Finding the strain along [010] under uniaxial stress that gives GeSn3O8 (P2) a chosen volume per atom

At which strain along [010] under uniaxial stress does the volume per atom of GeSn3O8 (P2) reach 11.22 Å³, within 0.01 Å³? We answer this with PBEsol calculations in VASP. The calculations cover only the settings -1, 0, +1 and +2 %.

A first calculation at 0 % returns 11.26 Å³. So far the value is too high. Given that stretching a crystal usually gives it more volume, the search turns to −1 %, where the calculation yields 11.21 Å³. This lies within the tolerance, and the search ends after two runs.